We search for the biaxial strain in the (001) plane that brings the volume per atom of TiCu4S4 (I-42m) to 16.37 Å³ within 0.03 Å³, using LDA in SIESTA. The setup permits calculations at -4.5, -3, -1.5 and 0 % and at no other settings.

Starting at −3 %, the result is 15.95 Å³. The current result is too low, and stretching a crystal usually gives it more volume. The search therefore tries −1.5 % next and obtains 16.17 Å³.

A linear estimate from the last two results points to roughly −0.1 %, so the next run goes to 0 %, the closest available setting, and returns 16.37 Å³. The result lies within the tolerance, which ends the search after three runs.